We look for the share of In replaced by Ga that brings the lattice parameter b of AlIn4As3P2 (Cm) to 4.179 Å within 0.010 Å, calculating with PET-OMAD-S in UPET. Within this protocol, a run can be made at each of 0, 25, 50, 75 and 100 %, and at no setting outside this list.

Run 1 is made at 25 %. It gives 4.116 Å. The value is too low so far. To learn how it responds, the next run is at 50 %, giving 4.044 Å. From the last two results a linear estimate of 3 % follows. The nearest available setting to this is 0 %, which gives 4.175 Å. With this the target of 4.179 Å is met within the tolerance, and the search is complete.